Here 10 crystals of space group Cm that contain tin are searched for a density of 5.1 g/cm³, within 0.2 g/cm³. PBE runs in GPAW 26.7.0 take them one after another. For all candidates, the mean atomic mass is available beforehand:

```
candidate,mean atomic mass (u)
HfGeSn2O8,51.4
TiReSnTe6,124.3
Si6GeSnC8,28.5
Ge11Sn,76.5
Si3Ge3Sn2,67.4
Ga2Pd3Sn2,99.4
Ga2Pt3Sn2,137.4
Si2GeSn2C3,50.3
Si2Ge2SnC,55.4
Ga2Ni3Sn2,79.0
```

For crystals of space group Cm that contain tin, a higher mean atomic mass has mostly come with a higher density in earlier results, and the choice uses this.

1. Starting with Ga2Pd3Sn2 gives 8.5 g/cm³.
2. The last result is above the target, so the search moves to a lower mean atomic mass. HfGeSn2O8, with 51.4 u, gives 6.4 g/cm³.
3. Too high. A crystal with a lower mean atomic mass comes next: Si6GeSnC8, at 28.5 u. It gives 4.1 g/cm³.
4. The last two points suggest, on a straight line, a mean atomic mass of about 38.5 u. With 50.3 u, Si2GeSn2C3 is the closest remaining choice, giving 5.2 g/cm³.

Done in four runs: this crystal is the one that was looked for.